An ionisation energy of 8.41 eV, within 0.08 eV, is sought among 16 films that contain germanium, calculating the candidates one by one with r2SCAN in VASP.

The following table gives, for each candidate, the mean nearest-neighbour distance obtained in earlier calculations.

| candidate | crystal structure | film | mean nearest-neighbour distance (Å) |
|---|---|---|---|
| Cu2GeS3(010) | Cc | 11.2 Å | 2.2283 |
| ZnGeN2(11-20) | R3m | 4.8 Å | 1.8237 |
| Si6GeC(010) | Cm | 7.3 Å | 2.1018 |
| Ge3Sn2Te4Se(11-20) | R3m | 4.3 Å | 2.7534 |
| Ge2SnN4(010) | P2_1/m | 4.8 Å | 1.8286 |
| Ge2BiSbTe5(010) | Cm | 12.1 Å | 2.7925 |
| GeO2(110) | I-42d | 7.2 Å | 1.7076 |
| MgGeP2(110) | I-42d | 8.2 Å | 2.3348 |
| GeSnTe2(010) | Cm | 12.9 Å | 2.8267 |
| GeSn2Te2Se(11-20) | P3m1 | 8.5 Å | 2.7723 |
| Ge2SnTe2Se(11-20) | P3m1 | 6.3 Å | 2.6419 |
| SiGeO4(001) | P-42_1m | 16.7 Å | 1.7913 |
| Li2GePbS4(100) | I-42m | 6.5 Å | 2.3591 |
| Ge3N4(0001) | P6_3/m | 4.6 Å | 1.7828 |
| GeSnSb2Te5(010) | Cm | 12.4 Å | 2.8123 |
| Ge2TeSe(010) | Cm | 6.1 Å | 2.5382 |

Earlier results for films that contain germanium show that those with a larger mean nearest-neighbour distance mostly have a lower ionisation energy. The choice of candidate follows this rule.

Starting with Ge2SnTe2Se(11-20), the result is 5.07 eV. Since the result is too low, GeO2(110) is taken next, with its smaller mean nearest-neighbour distance of 1.7076 Å. It gives 8.43 eV. The result meets the target of 8.41 eV within the tolerance, so this is the crystal sought.